Using the strain along [11-20] under uniaxial stress to bring the band gap of GaInSeS (R3m) to a chosen value

We used VASP with r2SCAN+rVV10 to work out which strain along [11-20] under uniaxial stress gave GaInSeS (R3m) a band gap of 1.13 eV, allowing 0.03 eV either way. We did not relax the structures in these runs. That had been done beforehand with r2SCAN+D3(BJ). Only the settings -3, -1.5, 0, +1.5 and +3 % are admissible for the calculations.

We started at 0 % and got 1.27 eV. The value so far was too high. One point could not tell us the direction, so a second run at +1.5 % was needed, and it gave 1.14 eV. That fell inside the tolerance, and we were done after two runs.